# Crystals that contain sulfur with a specified minimum direct gap

Which of the 10 crystals that contain sulfur has a minimum direct gap of 1.497 eV, to within 0.020 eV? Calculations with HSE06 in VASP 6.6.1 answer this, taking one candidate at a time. The atomic positions and cell shapes come from an earlier relaxation with PBE+D3(BJ). Known mean atomic mass of the candidates:

```json
[
  {"candidate": "Zr4HfSe5S5 (P3m1)", "mean atomic mass (u)": 73},
  {"candidate": "Mo2TeS3 (P2_1/m)", "mean atomic mass (u)": 69},
  {"candidate": "SiSnSe2S2 (Pm)", "mean atomic mass (u)": 61},
  {"candidate": "In3SbSe4S2 (Cm)", "mean atomic mass (u)": 85},
  {"candidate": "Al2Cu2Bi2S3Cl8 (P6_3/m)", "mean atomic mass (u)": 58},
  {"candidate": "BiAsTe2S (R3m)", "mean atomic mass (u)": 114},
  {"candidate": "ZrSnSe2S2 (Pm)", "mean atomic mass (u)": 72},
  {"candidate": "W3MoTe3Se4S (Pm)", "mean atomic mass (u)": 115},
  {"candidate": "In2SeS (P6_3mc)", "mean atomic mass (u)": 85},
  {"candidate": "Sb2S3 (Pnma)", "mean atomic mass (u)": 68}
]
```

The choice is guided by earlier results for crystals that contain sulfur, in which a higher mean atomic mass was mostly accompanied by a smaller minimum direct gap.

Run 1: BiAsTe2S, 0.286 eV. The value is below the target, which calls for a lower mean atomic mass. Sb2S3, at 68 u, gives 1.725 eV. From a straight line through the two latest results, the mean atomic mass sought is about 75 u, so Zr4HfSe5S5, whose mean atomic mass of 73 u is nearest among those remaining, is calculated next. It gives 1.501 eV. This is the crystal sought. The search is complete after three runs.